Crystals that contain iridium: selection by net spin moment per atom

A search was made among 9 crystals that contain iridium for a net spin moment per atom of 1.132 μB, within 0.040 μB, with each candidate calculated in turn using LDA in Quantum ESPRESSO 7.5. These calculations were performed on structures relaxed in advance with PBEsol.

For each candidate, the density of states near the Fermi level obtained in earlier calculations is listed in the table that follows.

```
candidate            DOS within 0.2 eV of the Fermi level (states/eV per atom)
Co2Ir (CdI2 type)                                                        1.286
CoNi2Ir3Si3 (I-4m2)                                                      1.076
CdCoIrSi (P4mm)                                                          0.540
CoIrMo2 (P3m1)                                                           0.978
CoIr (R-3m)                                                              1.382
Co3Ir (P4/mmm)                                                           1.382
Fe3NiPtIr (P4mm)                                                         1.226
Co2NiPt4Ir (P4/mmm)                                                      1.565
Al4Co2NiIr (P4/mmm)                                                      0.575
```

The choice of candidates was guided by earlier results for crystals that contain iridium, in which the net spin moment per atom was mostly larger where the density of states near the Fermi level was higher. For Al4Co2NiIr, the first candidate, the calculated net spin moment per atom was 0.025 μB. Being too low, the result led to the choice of Co2Ir, a crystal with a higher density of states near the Fermi level of 1.286 states/eV per atom, which yielded 1.145 μB. This result identified the crystal that had been sought, after two runs.